Here's the question: at which share of N replaced by C does the lattice parameter a of TaWN2 (Pmm2) reach 2.893 Å, to within 0.001 Å? We answer it with PBE calculations in the unnamed plane-wave code. The runs available to us cover 0, 4.17, 8.33 and 16.67 %, and nothing in between.

We start at 16.67 % and get 2.877 Å. Look at where we started: an end of the range, and the value was already too low. Only one direction is left, so we go to 4.17 %, which gives 2.891 Å. Since the step was in the right direction but too small, 0 % is next, and it gives 2.894 Å. So we are within the tolerance of the target and can stop here.

Below is every run from the steps above, kept in the order they happened.

| share replaced (%) | a (Å) |
|---|---|
| 16.67 | 2.877 |
| 4.17 | 2.891 |
| 0 | 2.894 |